Biaxial strain in the (0001) plane as a control on the density of Cr5FeTe3Se3 (P3m1)

Which biaxial strain in the (0001) plane gives Cr5FeTe3Se3 (P3m1) a density of 7.143 g/cm³, within 0.006 g/cm³, is the question here, and calculations with PBEsol in VASP 6.6.1 settle it. Runs are available at -1.5, -1, -0.5 and 0 % and at no other settings.

The first run, at 0 %, gives 7.026 g/cm³. The search now has a value that is too low. Because stretching a crystal usually lowers its density, it turns to -1 %, and this run produces 7.105 g/cm³. A straight line through the last two runs reaches the target at about -1.48 %. The nearest available setting is -1.5 %, and it gives 7.145 g/cm³. With this result inside the tolerance, the search concludes.